This section finds the pressure at which YAlO3 (cubic perovskite) has a density of 5.725 g/cm³, within 0.020 g/cm³. The runs use PBEsol in Quantum ESPRESSO. The available runs are limited to 0, 5, 10, 15 and 20 GPa.

Starting at 0 GPa, the value is 5.498 g/cm³. The result so far is too low. Since pressure raises the density, the next setting is 10 GPa. It gives 5.737 g/cm³. This lies close enough to the target of 5.725 g/cm³. The search stops after two runs.